The goal is a mean nearest-neighbour distance of 3.1729 Å for Mg (hcp), within 0.0030 Å. We vary the biaxial strain in the (10-10) plane and calculate each setting with EAM in LAMMPS 22 Jul 2025. The workflow accepts only 0, +1.5, +3 and +4.5 % as settings, so the answer has to come from this list.

At 0 %, the first calculation yields 3.1830 Å. We begin at the edge of the range and get a value that is too high. This leaves one direction open, so we continue with +3 % and obtain 3.1630 Å.

From the last two runs, a linear estimate gives about +1.5 %. The nearest setting we can use is +1.5 %, and it gives 3.1797 Å. The search ends without a match. The neighbouring settings +1.5 % and +3 % bracket 3.1729 Å, yet both results miss the tolerance. +1.5 % comes closest at 3.1797 Å, and linear interpolation between the two puts the target at about +2.1 %.